To find the pressure at which ScAl3O6 (P-3m1) attains a volume per atom of 9.556 Å³, within 0.020 Å³, we performed a series of PET-MAD-S 1.6 calculations with UPET 0.3.1. Since runs are possible only at 0, 4, 8 and 12 GPa, the answer is restricted to these values.

The first calculation, at 0 GPa, gives 9.720 Å³. It is known that pressure lowers the volume per atom. As the current result was too high, this pointed to 8 GPa as the next setting, and the run there gave 9.389 Å³. From a linear estimate through the previous two runs, the target should lie at about 4.0 GPa. The closest setting that can be used is 4 GPa, and it gives 9.547 Å³. This value lies within the tolerance, so the search was complete after three runs.